Using PBE in VASP, we calculate the maximum zone-centre phonon frequency without LO shift of Sr3SiSe (P3m1) at several values of the pressure until it reaches 256.6 cm⁻¹, within 4.0 cm⁻¹. Here the available settings are 0, 1, 2 and 4 GPa, and results exist for no others.

The search opens with a run at 0 GPa, which gives 249.6 cm⁻¹.

We started at one end of the available settings, and the value there is too low. Only the settings on the opposite side can help, so the next run uses 1 GPa and yields 267.5 cm⁻¹. The target of 256.6 cm⁻¹ lies between the results for 0 GPa and 1 GPa, which are neighbouring settings, yet neither result is within the tolerance. The closer of the two is 0 GPa, with 249.6 cm⁻¹, and a straight line between the two results reaches the target at about 0.4 GPa.